For TaNbAl4Ni2 (Cm), the pressure was sought at which the lattice parameter b equalled 3.7307 Å to within 0.0030 Å. The lattice parameter b was calculated with PBEsol using VASP. The calculations were restricted to 0, 2.5, 5, 7.5 and 10 GPa, and no other settings were available.

The first run, at 2.5 GPa, gave 3.7495 Å.

The current value was too high, and because pressure usually shortens the lattice parameters, the search turned to the side this implied. At 5 GPa the result was 3.7317 Å.

This met the target of 3.7307 Å within the tolerance, and no further runs were made.